Which of the 10 crystals of space group P-3m1 has an elastic constant C11 of 44.94 GPa, to within 9.00 GPa? The elastic constant C11 is calculated for one candidate at a time with PET-OMat-S in UPET 0.3.1. Values of volume per atom from earlier calculations are available for all candidates:

```
candidate	volume per atom (Å³)
Mn3Ga2InNi6	12.7
ScAl2BiO6	11.8
Lu2O3	12.7
Ti3MoGe2	15.5
Fe2Co3Ge	11.7
Sn3SeS2	25.9
Mn3CdTe4	24.8
Al6Co3AgIr2	13.2
FeCo2Si6	12.9
InAuSn2	28.5
```

In earlier results for crystals of space group P-3m1, crystals whose volume per atom is larger mostly have an elastic constant C11 that is lower. This trend steers the search.

The search starts with Sn3SeS2. Its elastic constant C11 comes out at 84.73 GPa.

Since the value is too high, InAuSn2 is tried next because of its larger volume per atom of 28.5 Å³. Its result is 44.10 GPa.

The value is close enough to 44.94 GPa, so this is the crystal required.